For MgIr2O4 (spinel), the biaxial strain in the (001) plane is varied until the density comes to 9.689 g/cm³, within 0.008 g/cm³. The calculations use PET-OMAD-S in UPET. The choice of setting is restricted to 0, +1, +2 and +3 %.

A first calculation at 0 % yields 9.752 g/cm³.

The current value is too high. Since stretching a crystal usually lowers its density, the next run uses +1 %, which gives 9.690 g/cm³.

This matches the target within tolerance. Two runs in total.